Using VASP 6.6.1 at the rev-vdW-DF2 level, we search for the biaxial strain in the (001) plane at which the band gap of WMoO6 (P2_1/m) equals 1.26 eV within 0.02 eV. The set of settings at which runs were possible comprises 0, +0.75, +1.5 and +2.25 % and no others.

At 0 %, the first result is 1.09 eV. A result that is too low at the outermost setting leaves only one direction open. The subsequent run therefore used +1.5 %, for which the value was 1.40 eV. A linear estimate from the last two runs gives about +0.82 %. The nearest setting that can be used is +0.75 %, yielding 1.25 eV. The value thus meets the target of 1.26 eV within the stated tolerance, and the search ends here after three runs.